## Target density of states near the Fermi level within crystals that contain molybdenum: candidate search

Which of 11 crystals that contain molybdenum has a density of states near the Fermi level of 0.637 states/eV per atom, within 0.030 states/eV per atom? Candidates are calculated one after another with r2SCAN in VASP.

Earlier calculations give the following values of volume per atom for the candidates.

| candidate | structure | volume per atom (Å³) |
|---|---|---|
| WMoN2 | Pmc2_1 | 10.18 |
| RuMo | WC type | 14.58 |
| MoB3 | R-3m | 9.16 |
| Ti3Mo4 | C2/m | 15.88 |
| NbMoSi2 | R-3m | 16.20 |
| PtRh2Mo | Pmm2 | 14.51 |
| NbMo2CN2 | I4mm | 10.82 |
| MoO2 | P4_2/mnm | 10.94 |
| Pd3W2MoSi3 | I4mm | 14.45 |
| PtWMoSi3 | Amm2 | 14.19 |
| ZrTi2MoGe4 | C2/m | 17.83 |

In choosing among the candidates, use is made of the observation that, for crystals that contain molybdenum, a larger volume per atom mostly goes with a higher density of states near the Fermi level.

Pd3W2MoSi3 is calculated first, giving 0.820 states/eV per atom. The result is too high. PtWMoSi3, whose volume per atom is smaller at 14.19 Å³, follows and gives 0.655 states/eV per atom. The search among the crystals ends here, since this one fulfils the condition.